This entry looks for the biaxial strain in the (001) plane at which Ga3SbAsP (Imm2) has a mean nearest-neighbour distance of 2.463 Å, within 0.001 Å. The runs use PET-OMat-S+D3(BJ) in UPET 0.3.1. No setting other than -0.5, 0, +0.5 and +1 % is open for a run.

First run: 2.472 Å at +1 %.

The value so far is too high. It is known that stretching a crystal usually moves its atoms apart. The next setting is therefore +0.5 %. It gives 2.468 Å.

A linear estimate from the last two runs puts the target near -0.12 %. The run is made at 0 %, the closest available setting. The result is 2.463 Å.

The search ends here, after three runs. The result is within the tolerance.